# Finding the biaxial strain in the (0001) plane that gives LiRhO2 (R-3m) a chosen mean nearest-neighbour distance

The mean nearest-neighbour distance of LiRhO2 (R-3m) is to be brought to 2.061 Å, within 0.001 Å, by choosing the biaxial strain in the (0001) plane. PBEsol calculations in ABINIT are used. Runs can be made at -3, -2, -1 and 0 % only.

A first calculation at 0 % yields 2.080 Å. So far the value was too high. The search moved to -1 % because stretching a crystal usually moves its atoms apart. This run gave 2.073 Å. A linear estimate from the last two runs puts the target near -2.7 %. The closest setting is -3 %, which gives 2.061 Å. The result lies within the tolerance. No further runs were needed.